Searching films with (11-20) faces for a wanted ionisation energy

Here is the question. Which of these 14 films with (11-20) faces has an ionisation energy of 3.7 eV, within 0.1 eV? We calculate the ionisation energy one candidate at a time, with PBEsol in the unnamed plane-wave code. We start from what earlier calculations give us. That is the band gap of every candidate, listed below.

```
candidate          crystal structure             film  band gap (eV)
NaAuSe(11-20)               P6_3/mmc            6.6 Å           1.25
GeSn(11-20)                     P3m1  6.5 Å, H-capped           0.81
ScTlS2(11-20)               P6_3/mmc            9.3 Å           1.23
Mg2CdHgTe4(11-20)               P3m1            6.9 Å           1.86
BaAgBi(11-20)               P6_3/mmc            4.9 Å           0.78
AlGaSbP(11-20)                   R3m            8.3 Å           0.86
ZnHgTeSe(11-20)                 P3m1            8.5 Å           1.22
SrTa2O6(11-20)                 P-31m            5.3 Å           4.40
In2CS(11-20)                    P3m1            3.8 Å           1.10
Gd2O3(11-20)                   P-3m1            3.7 Å           2.42
YAlInN3(11-20)                  P3m1            9.7 Å           0.52
GeSnSeS(11-20)                   R3m            8.0 Å           0.76
K2PtC2(11-20)                  P-3m1           10.2 Å           0.61
Al2O3(11-20)                     R3m            7.5 Å           3.23
```

Here is a rule of thumb for films with (11-20) faces. When the band gap is larger, the ionisation energy is mostly higher, too. Earlier results support this, and we use it to choose. The search begins with In2CS(11-20). Its ionisation energy is 5.2 eV. Too high. We move to YAlInN3(11-20), whose band gap is smaller at 0.52 eV. That gives 3.8 eV. That is close enough to the target. This crystal is the one, and it took two runs to find.